## Searching crystals of space group Amm2 that contain nitrogen for a target minimum optical phonon frequency

The aim was to identify which of 12 crystals of space group Amm2 that contain nitrogen had a minimum optical phonon frequency of 95.16 cm⁻¹ within 6.00 cm⁻¹. Candidates were calculated one after the other with PBEsol in VASP.

For each candidate, the volume per atom had been obtained in earlier calculations. These values are shown below.

```
candidate  volume per atom (Å³)
TiNb2CN2                   10.5
Nb3CN2                     11.5
Zr2HfTiN2                  14.6
B4PN3                       7.3
AlGaB2N4                    8.2
Ta2NbN3                    10.7
Al4PN3                     12.6
Ti3SiN2                    13.3
Hf3TiN2                    14.3
ZrHf3CN                    15.7
TaNb2CN2                   10.8
B4AsP2N                    10.6
```

Previous results on crystals of space group Amm2 that contain nitrogen showed the volume per atom and the minimum optical phonon frequency mostly moving in opposite directions, those with a larger volume per atom having a lower minimum optical phonon frequency. This guided the search. For Hf3TiN2, calculated first, the minimum optical phonon frequency came out as 37.85 cm⁻¹. To raise the result, we selected Nb3CN2, whose volume per atom of 11.5 Å³ was smaller, and obtained 176.93 cm⁻¹. A linear estimate based on the last two results gave a volume per atom of about 13.1 Å³. The candidate Ti3SiN2, with 13.3 Å³, was closest and resulted in 123.07 cm⁻¹. The interval from 13.3 Å³ to 14.3 Å³ in volume per atom was indicated by the results and the search rule as the location of the wanted crystal. No untried candidate lay within it, so the search was closed. The closest computed value was that of Ti3SiN2, 123.07 cm⁻¹.